The question is which of 13 gallium vacancies in crystals that contain nitrogen has a defect formation energy of 6.59 eV, within 0.30 eV. It is answered by calculating the defect formation energy of the candidates one by one, with PET-OMat-S in UPET.

From earlier calculations, the maximum shift of a host atom is already available for every candidate. These values are shown below.

```
candidate,crystal structure,defect,max. shift of a host atom (Å)
AlGaAsN,P3m1,"Ga vacancy (4-fold site), cell of 31 atoms",0.395
Al2Ga3InN6,P3m1,"Ga vacancy (site 3 of 3), cell of 35 atoms",0.219
Ga4PN3,P3m1,"Ga vacancy (site 2 of 4), cell of 31 atoms",0.475
GaIn2N3,C2/m,"Ga vacancy, +2.25% biaxial strain in the (10-10) plane, cell of 23 atoms",0.168
ScAl3Ga2N6,Cm,"Ga vacancy (site 1 of 2), cell of 35 atoms",0.227
AlGa3AsN3,P3m1,"Ga vacancy (next to 3 N), cell of 31 atoms",2.153
GaN,zinc blende,"Ga vacancy, cell of 31 atoms",0.212
Al2GaN3,Cm,"Ga vacancy (site 2 of 2), cell of 23 atoms",0.176
AlGa4PN4,R3m,"Ga vacancy (site 1 of 4), cell of 29 atoms",0.837
Al2Ga2AsN3,P3m1,"Ga vacancy (next to 1 N), cell of 31 atoms",0.388
GaInAsN,P3m1,"Ga vacancy, cell of 35 atoms",0.445
Al2Ga4PN5,P3m1,"Ga vacancy (site 3 of 4), cell of 35 atoms",0.475
AlGaInN3,Cm,"Ga vacancy (site 2 of 2), cell of 35 atoms",0.269
```

Earlier results for gallium vacancies in crystals that contain nitrogen show that those with a larger maximum shift of a host atom mostly have a lower defect formation energy. This is used to guide the choice of the next candidate.

The calculation is first made for the Ga vacancy in Al2GaN3, giving 7.25 eV.

The value is too high. The next candidate is therefore the Ga vacancy in AlGaInN3, whose maximum shift of a host atom of 0.269 Å is larger, and 7.17 eV is found for it.

The result lies above the target. For this reason the Ga vacancy in Al2Ga2AsN3 is taken next, as its maximum shift of a host atom is larger (0.388 Å). A value of -1.92 eV is obtained.

The search ends without a match. From the results obtained so far and the rule used to guide the search, the wanted crystal is expected to have a maximum shift of a host atom between 0.269 Å and 0.388 Å, but none of the untried candidates falls in that range. The closest result, 7.17 eV, was obtained for the Ga vacancy in AlGaInN3.